The search looks among 12 crystals that contain germanium for one with a density of 13.5 g/cm³, within 0.3 g/cm³. Each candidate is calculated in turn with MACE-MPA-0 in MACE 0.3.16.

The mean atomic mass of each candidate is already known. It is listed below.

| candidate | structure | mean atomic mass (u) |
|---|---|---|
| PtGe | P2_13 | 133.9 |
| Co8Si7Ge | R3 | 46.3 |
| Ti2V2SiGe | P4mm | 49.7 |
| Co2Ni2Si3Ge | Pm | 49.0 |
| Zr2SiGeTe8 | Pmmm | 108.7 |
| Si2GeSn3N8 | Pm | 42.6 |
| MoSiGe | Cmmm | 65.6 |
| Ni4SiGe3 | R3 | 60.1 |
| Pd4PtGe | P-6m2 | 115.6 |
| Mg2TiGeO6 | P4/mmm | 26.5 |
| Ti3CoNi2Si2Ge | Pm | 49.9 |
| Ca2HfGeO6 | Fm-3m | 42.7 |

The search was guided by earlier results for crystals that contain germanium. In these, the density is mostly higher where the mean atomic mass is higher.

The search starts with Pd4PtGe. The result is 12.3 g/cm³.

This lies below the target. A higher mean atomic mass is needed. PtGe has 133.9 u and gives 13.4 g/cm³.

This is the crystal that was looked for. No further crystals were checked.